We look for a substitution energy of 0.4 eV, within 0.1 eV, among 11 antimony-doped crystals. One crystal is calculated at a time. The method is SevenNet-l3i5+D3(BJ), and the program is SevenNet 0.13.0.

Earlier calculations give the change in volume per atom for every candidate. They are listed here.

```
candidate   crystal structure                      defect  change in volume (%)
TaBiO4                    P-1  Sb-doped, cell of 24 atoms                -0.019
BaGa4Se7                   Pc  Sb-doped, cell of 24 atoms                 1.873
Si3N4                  P6_3/m  Sb-doped, cell of 28 atoms                 4.167
Si2GeSnO8                Cmmm  Sb-doped, cell of 48 atoms                 1.705
Ge2SiN4                 I-42d  Sb-doped, cell of 28 atoms                 3.145
ZnCl2                P4_2/nmc  Sb-doped, cell of 24 atoms                 4.355
WMo3Se4S4                 R3m  Sb-doped, cell of 24 atoms                 1.195
Cs2AgBiBr6              Fm-3m  Sb-doped, cell of 40 atoms                -0.764
Cd2TeSe                  P3m1  Sb-doped, cell of 36 atoms                 0.306
HfSnSe4                 P-3m1  Sb-doped, cell of 24 atoms                -0.098
ZrHfSnSe6                P3m1  Sb-doped, cell of 36 atoms                -0.287
```

Candidates are chosen with one trend in mind. In earlier results for antimony-doped crystals, those with a larger change in volume per atom mostly show a higher substitution energy.

For Sb-doped Cd2TeSe, the first candidate, the substitution energy is 1.2 eV. The result is above the target. The next candidate should have a smaller change in volume per atom. That is Sb-doped Cs2AgBiBr6, at -0.764 %, which gives 0.5 eV. This matches the target of 0.4 eV within the tolerance. The search ends with this crystal.